The target is a volume per atom of 12.490 Å³ ± 0.050 Å³ for LiHf2BiO6 (I-42m). The required pressure is found from PBEsol runs in VASP 6.6.1. Calculations are available only at 0, 4, 8 and 16 GPa.

The first run, at 8 GPa, gives 12.210 Å³.

The current value is too low, and pressure lowers the volume per atom. The search therefore moves to 0 GPa, with 12.802 Å³.

From a straight line through the last two points, the target lies near 4.2 GPa. The run at 4 GPa, closest to it, yields 12.492 Å³.

With this result within tolerance, the search for 12.490 Å³ ends.